This workflow looks for the biaxial strain in the (001) plane that brings the mean nearest-neighbour distance of TlCuSe2 (I-42d) to 2.516 Å, allowing a deviation of 0.001 Å, and answers the question with MACE-MPA-0 calculations in MACE. The available settings are -0.75, 0, +0.75 and +1.5 %, and runs at any other setting are not possible.

A first calculation at 0 % yields 2.513 Å.

The value obtained so far is too low. Because stretching a crystal usually moves its atoms apart, the search moves to +1.5 %, which gives 2.519 Å.

The linear estimate from the last two runs is about +0.75 %. Taking the nearest available setting, +0.75 %, the calculation gives 2.516 Å.

This meets the target within the allowed tolerance, and the search ends with three runs in total.